Among 11 crystals of three elements, we search for one with a volume per atom of 26.5 Å³ within 0.5 Å³. Candidates are computed one by one using vdW-DF3-opt1 in Quantum ESPRESSO 7.5. Known values of mean atomic mass for all candidates are given in the following table.

\begin{tabular}{lrr}
\hline
candidate & structure & mean atomic mass (u) \\
\hline
Mg3ZnS4 & P-43m & 33 \\
AlAgTe2 & P3m1 & 98 \\
BaNbO3 & cubic perovskite & 56 \\
Cd2HgTe3 & P3m1 & 135 \\
Cd2TeSe & P4/nmm & 108 \\
Cd2HgSe3 & P3m1 & 110 \\
GaAlP2 & I-42d & 40 \\
Al2PN & P3m1 & 25 \\
Cu4SeO & P-43m & 58 \\
BaZnO2 & R-3m & 59 \\
Cd2HgS3 & P3m1 & 87 \\
\hline
\end{tabular}

For crystals of three elements, earlier results show that a higher mean atomic mass mostly goes with a larger volume per atom. This trend guides the choice of the next candidate.

The first candidate, Mg3ZnS4, gives a volume per atom of 21.7 Å³.

Since the value is too low, BaZnO2 is tried next, having a higher mean atomic mass of 59 u. It yields 21.7 Å³.

A higher mean atomic mass is needed, and Cd2HgS3 (87 u) is calculated next, returning 25.2 Å³.

Following a straight line through the last two results points to a mean atomic mass of roughly 97 u. The nearest candidate, AlAgTe2 with 98 u, gives 26.6 Å³.

The result matches the target of 26.5 Å³, so this crystal is the one sought.